The question is which of 13 crystals that contain gallium has a maximum zone-centre phonon frequency without LO shift of 237 cm⁻¹, within 20 cm⁻¹. I answer it by calculating the candidates one after another with PET-OMat-S+D3(BJ) in UPET.

Here are the known values of the volume per atom for the candidates, taken from earlier calculations.

\begin{tabular}{lrr}
\hline
candidate & structure & volume per atom (Å³) \\
\hline
AlGa5As2P4 & Cm & 21.03 \\
GaSe & C2/m & 24.41 \\
GaInBP3 & P3m1 & 18.77 \\
Al2Ga5InP8 & Cm & 20.85 \\
GaInSe3 & R3m & 25.39 \\
AlGa4InSb6 & R3 & 29.87 \\
GaIn4Sb3As2 & Cm & 31.07 \\
Ga3AsN4 & P3m1 & 12.53 \\
LaSc5GaN7 & Cm & 12.10 \\
Sc2GaIn2N5 & R3m & 11.48 \\
Zn2GaAgSe4 & I-42m & 23.66 \\
Al2Ga4As3P3 & P3m1 & 21.52 \\
Sc5AlGaN7 & Cm & 10.60 \\
\hline
\end{tabular}

I used a trend from earlier results for crystals that contain gallium. Those with a larger volume per atom mostly have a lower maximum zone-centre phonon frequency without LO shift.

The first calculation, for Sc5AlGaN7, gives 690 cm⁻¹.

Above target, so the next candidate is AlGa4InSb6, with a larger volume per atom of 29.87 Å³. It gives 310 cm⁻¹.

The value is above the target. I therefore chose GaIn4Sb3As2, with its larger volume per atom of 31.07 Å³, and got 233 cm⁻¹.

With this result, I have found the crystal I was looking for, after three runs.